Here is our question. Which of 9 point defects in crystals that contain phosphorus has a change in volume per atom of 1.7 %, within 0.2 %? We calculate the change in volume per atom for one candidate at a time, using LDA in VASP.

Earlier calculations give the distance to the site's neighbours of each candidate. The table below lists these values.

```
candidate,crystal structure,defect,mean distance to neighbours (Å)
AlInSbP,Pm,25% Ge,2.51
TaWMo3P5,P3m1,20% Se,2.57
Al4AsP3,Pm,"Se-doped, cell of 32 atoms",2.52
Al6As5P,Cm,"Sb-doped, cell of 24 atoms",2.57
GaBP2,R3m,"Zn-doped, cell of 28 atoms",2.23
TaNbP2,Imm2,"Ge-doped, +0.5% biaxial strain in the (010) plane, cell of 36 atoms",2.57
Ga3SbAsP,P3m1,"Be-doped, cell of 24 atoms",2.32
Al3Ga3Sb5P,P3m1,"Sn-doped, cell of 36 atoms",2.81
NaGe3P3,Pmc2_1,"Ca-doped, cell of 28 atoms",2.93
```

The distance to the site's neighbours is a good guide here. For point defects in crystals that contain phosphorus, earlier results show that a larger distance to the site's neighbours mostly means a larger change in volume per atom. We choose candidates with this in mind.

We start with Ge-doped TaNbP2. The calculation gives 0.5 %. The result is below what we want. We turn to Sn-doped Al3Ga3Sb5P, which has a larger distance to the site's neighbours of 2.81 Å. Its calculation gives 1.6 %. This is the crystal we were looking for. The search stops here.